Finding the biaxial strain in the (001) plane that sets the density of Co2NiCu (Pmm2)

The task is to find the biaxial strain in the (001) plane at which Co2NiCu (Pmm2) has a density of 9.72 g/cm³, within 0.02 g/cm³. Each trial is a PBEsol calculation in SIESTA. Only the settings -3.6, -2.4, -1.2 and 0 % can be computed. Intermediate values are not available.

We begin at 0 % and obtain 9.36 g/cm³. As the current value is too low and stretching a crystal usually lowers its density, the search moves to -1.2 %. This gives 9.48 g/cm³. A linear estimate from the last two runs puts the target at roughly -3.6 %. The nearest setting we can use is -3.6 %, and there the result is 9.71 g/cm³. This meets the target of 9.72 g/cm³ within the tolerance, and the search ends after three runs.